### Searching crystals that contain magnesium for a given volume per atom

Task: search 14 crystals that contain magnesium for a volume per atom of 13.826 Å³ within 0.800 Å³, running r2SCAN in VASP 6.6.1 for one candidate at a time. For each candidate, the mean atomic mass is given:

| candidate | mean atomic mass (u) |
|---|---|
| MgBeHg2Te4 (P3m1) | 118 |
| Mg3ZnSe2S2 (P3m1) | 45 |
| MgV2ZnO6 (Amm2) | 29 |
| MgZnSnO4 (Imma) | 39 |
| MgSiSb2 (P3m1) | 74 |
| Mg4As2Te (P-6m2) | 54 |
| MgIn4CdSe8 (F-43m) | 88 |
| BaMg2Bi2 (P-3m1) | 121 |
| Mg3Zn3Se5O (R32) | 57 |
| Mg2SnPBr3 (P4/mmm) | 63 |
| Mg3Zn3SeS5 (P3m1) | 42 |
| Mg6Te4SeS (C222) | 64 |
| Mg2ZnCd3O6 (Cm) | 46 |
| MgFeO2 (C2/m) | 28 |

For crystals that contain magnesium, earlier results show that those with a higher mean atomic mass mostly have a larger volume per atom, so the choice follows mean atomic mass.

Candidate 1 is Mg3ZnSe2S2, which gives 23.523 Å³. To bring the value down, we choose a lower mean atomic mass. MgFeO2 has 28 u and gives 9.529 Å³. By a straight line through the last two points, the target needs a mean atomic mass near 33 u. MgV2ZnO6, with 29 u, is closest among the rest and yields 13.929 Å³. The search ends here: this crystal is the one sought, after three runs.